Which pressure brings the lattice parameter c of HfV (WC type) to 4.5691 Å, within 0.0080 Å? PET-OMat-S calculations in UPET 0.3.1 are made at several settings to find out. The available settings are limited to 0, 5, 10 and 20 GPa.

A first calculation at 0 GPa yields 4.6366 Å.

So far the value was too high. The next setting, 10 GPa, lies on the side indicated by the fact that pressure usually shortens the lattice parameters. Its result was 4.5702 Å. This is within the tolerance. The search ends after two runs.